**Dependence of the mean nearest-neighbour distance of Cu (fcc) on the thickness of a film with (001) faces**

The aim here is to find the thickness of a film with (001) faces that gives Cu (fcc) a mean nearest-neighbour distance of 2.528 Å within 0.001 Å. All calculations were done with EAM in LAMMPS. Only 3.6, 8.9, 14.3 and 19.6 Å can be used as settings.

A first run at 14.3 Å results in 2.547 Å. This is above the target, and a single run does not show which way to go, so I made a second run at 19.6 Å. It gives 2.549 Å. The last step went in the wrong direction, so I moved to the other side, to 3.6 Å. It gives 2.528 Å. That is close enough to the target of 2.528 Å, and no further runs were needed.